# Searching crystals that contain niobium for a chosen formation energy

Among 9 crystals that contain niobium, we looked for a crystal whose formation energy came to -0.296 eV/atom, to within 0.050 eV/atom, running PBEsol in Quantum ESPRESSO 7.5 for one candidate at a time. Here is the volume per atom for each candidate, as known from earlier calculations.

| candidate | volume per atom (Å³) |
|---|---|
| Zr2TiNb3 (P-6m2) | 18.75 |
| Nb4CO3 (Pmmm) | 10.90 |
| NbRhPb (half-Heusler) | 20.02 |
| NbV3Si3Ge (Pm) | 13.86 |
| TaNbTe8 (P422) | 28.79 |
| NbV2Si6 (C222) | 13.14 |
| TaNbW2Mo2 (Amm2) | 16.06 |
| ZrNbN2 (P4/mmm) | 11.12 |
| Nb3Te4 (P6_3/m) | 25.33 |

Among crystals that contain niobium, earlier results showed a larger volume per atom mostly going with a higher formation energy, and that guided which candidate we picked. The search began with Nb3Te4, at -0.473 eV/atom. The value was too low. Next came TaNbTe8, a crystal with a larger volume per atom (28.79 Å³), and it gave -0.286 eV/atom. That matched -0.296 eV/atom, which made this the crystal we had been after.